## The band gap of Sr4P2O (I4/mmm) as a function of biaxial strain in the (001) plane, with a search for a target value

For Sr4P2O (I4/mmm), I want the biaxial strain in the (001) plane that puts the band gap at 1.020 eV, within 0.010 eV. The runs use PBE in GPAW 26.7.0. My calculations cover 0, +1.5, +3 and +4.5 % and nothing else.

I start at 0 %, which gives 1.254 eV. At the extreme setting used first, the computed value is too high. The remaining settings lie on a single side, and +3 % is taken next. It gives 1.100 eV.

From a straight line through the last two points, the target should lie at about +4.6 %. The closest setting I can use is +4.5 %, and it gives 1.023 eV. With this, the search is done. The result is within the tolerance, and it took three runs.